We look for the biaxial strain in the (001) plane that brings the band gap of SnO2 (P4_2/mnm) to 0.981 eV (tolerance 0.010 eV), calculating with PBE in ABINIT. All calculations start from structures relaxed with PBEsol. Settings available for runs: 0, +1.2, +2.4 and +3.6 %. Intermediate values are not covered.

Starting at +2.4 %, the result is 0.786 eV. That is too low, and one run does not show which way to go, so a second run is made at +1.2 %. It gives 0.875 eV. From a linear estimate the target lies at about -0.2 %. Running at the nearest setting, 0 %, yields 0.975 eV. That is close enough to the target of 0.981 eV, and no further runs are needed.